**Finding the biaxial strain in the (001) plane that gives Sr2TiRuO6 (P4/mmm) the wanted maximum atomic spin moment**

At what biaxial strain in the (001) plane does the maximum atomic spin moment of Sr2TiRuO6 (P4/mmm) come to 1.108 μB, within 0.004 μB? This is settled by calculations with the unnamed plane-wave code using HSE06. The crystal structures used here had previously been relaxed with r2SCAN. It should be kept in mind that the available settings are limited to -1.2, 0, +1.2 and +2.4 %.

The first run, at 0 %, gives 1.128 μB. The result exceeds the target, but one run alone does not reveal which way to move, so a further calculation at +1.2 % follows and gives 1.141 μB. A linear estimate based on the two latest runs gives roughly -1.8 %, and the calculation at the closest available setting, -1.2 %, returns 1.109 μB. Since this meets the target of 1.108 μB within the tolerance, the search ended here, having required three runs in all.